The aim here is to find the pressure at which MoS2 (P6_3/mmc) has a maximum zone-centre phonon frequency without LO shift of 464 cm⁻¹, within 1 cm⁻¹, using rev-vdW-DF2 calculations in Quantum ESPRESSO. Runs are possible at 0, 1.5, 3 and 4.5 GPa and at no other setting.

We start at 4.5 GPa, which gives 474 cm⁻¹.

The first run used a setting at the end of the available range, and its result was too high. Only settings on one side therefore remain, and the next to try is 1.5 GPa, which gives 466 cm⁻¹.

The last step went the right way but not far enough, so the next run is at 0 GPa. It gives 461 cm⁻¹.

Between 0 GPa and 1.5 GPa, which are neighbours among the available settings, the result passes through 464 cm⁻¹ without either run landing within the tolerance. The closest result is 466 cm⁻¹, from 1.5 GPa. Interpolating linearly gives an estimate of about 0.9 GPa.